Aim: the biaxial strain in the (001) plane that brings the density of Si5Ge3C2 (I-4m2) to 3.74 g/cm³, within 0.01 g/cm³. Method: PBE in Quantum ESPRESSO. I can run the calculations only at the following settings: 0, +1, +2 and +3 %.

My first calculation is at 0 %, with a result of 3.83 g/cm³. So far the value is too high. It is known that stretching a crystal usually lowers its density. I therefore choose +1 % as the next setting and obtain 3.79 g/cm³. From a straight line through the last two results, I expect the target near +2.2 %. At +2 %, the nearest setting I can use, the result is 3.74 g/cm³. That meets the target of 3.74 g/cm³ within the tolerance, and the search ends after three runs.